At which strain along [110] under uniaxial stress does the transverse strain of SiO2 (rutile) reach 0.111 %, within 0.020 %? We answer this with PBEsol calculations in Quantum ESPRESSO 7.5. Runs can be carried out only at -2, -1, +1 and +2 %, with no intermediate settings.

The search begins at +2 %, with a result of −0.178 %. The value obtained so far is too low. It is known that a crystal that is stretched in one direction usually shrinks across it, so the search moves to +1 % and obtains −0.091 %. From a straight line through the last two runs, the target lies near −1.3 %. Running at the nearest setting, −1 %, yields 0.110 %. The search is complete after three runs, since this value matches the target within the tolerance.